Among 16 crystals that contain silicon, one with a band gap within 0.200 eV of 1.143 eV is sought. Calculations are performed with PBE+D3(BJ) in GPAW 26.7.0 for a single candidate at a time. Prior to these calculations, all structures were relaxed with PBEsol.

For all candidates, the mean atomic mass is available in advance, as shown below.

```
candidate,structure,mean atomic mass (u)
SiGe8SnC2,Cm,63
K2SiF6,Fm-3m,24
Si2Ge3C,P3m1,48
SiO2,P3_121,20
Cd2SiO4,spinel,45
Ag6SiSb,Pmm2,100
Si2Ge5Sn2Pb,C2,86
SnSiO4,P2_1,35
Mg2Si,antifluorite,26
Ba2Si,Pnma,101
SiC,NiAs type,20
SiGe2Sn,R3m,73
SiGe5N8,R-3m,36
Li2BeSiO4,C222_1,14
Zn4Si2GeSnO12,R3,35
SiGeSn2N4,Pmc2_1,49
```

In earlier results for crystals that contain silicon, the crystals with a higher mean atomic mass mostly have a smaller band gap. The search makes use of this.

The first candidate is Li2BeSiO4, with a calculated band gap of 5.840 eV. This is too high, so a crystal with a higher mean atomic mass is taken next. The choice is SiGe8SnC2, with a mean atomic mass of 63 u, and it gives 0.000 eV. A linear estimate from the two latest results gives a mean atomic mass of approximately 53 u. Of the candidates not yet calculated, SiGeSn2N4 lies nearest at 49 u, and it yields 0.618 eV. A straight line through the last two results puts the target at a mean atomic mass of about 37 u. Of the remaining candidates, SiGe5N8 comes closest, at 36 u, and gives 2.239 eV. The last two results, joined by a straight line, point to a mean atomic mass of about 45 u. Calculation for the nearest remaining candidate, Cd2SiO4 with 45 u, returns 1.248 eV. It is thus the crystal that was sought, and the search ends here.